There are 10 films with (110) faces to choose from. We want one with an ionisation energy of 5.18 eV, give or take 0.10 eV. We calculate one candidate at a time with PBE in SIESTA. The crystal structures were relaxed with r2SCAN before these calculations. The following table gives the band gap of every candidate, taken from earlier calculations.

```
candidate,crystal structure,film,band gap (eV)
Sc4InN5(110),I4/mmm,9.1 Å,0.864
Al2AsP(110),Pmn2_1,6.8 Å,1.788
GaSb(110),zinc blende,11.0 Å,0.551
ZrCoSb(110),half-Heusler,4.3 Å,0.165
Ba2YNbO6(110),Fm-3m,6.0 Å,2.644
YN(110),rock salt,10.3 Å,0.542
GeO2(110),rutile,9.4 Å,1.401
AlAs(110),zinc blende,18.1 Å,1.012
Cs2PtBr6(110),Fm-3m,3.9 Å,1.709
MgO(110),zinc blende,21.2 Å,3.000
```

I used a trend from earlier results for films with (110) faces. In these, a larger band gap mostly comes with a higher ionisation energy. Our first candidate is YN(110), with a calculated ionisation energy of 2.46 eV. That value is too low. We move to a larger band gap and take Ba2YNbO6(110), whose band gap is 2.644 eV. The result is 4.73 eV. Since the result is too low, we look for a larger band gap. MgO(110) has 3.000 eV. Its result is 5.24 eV. This result is within the tolerance, so the search is over. This is the crystal we wanted.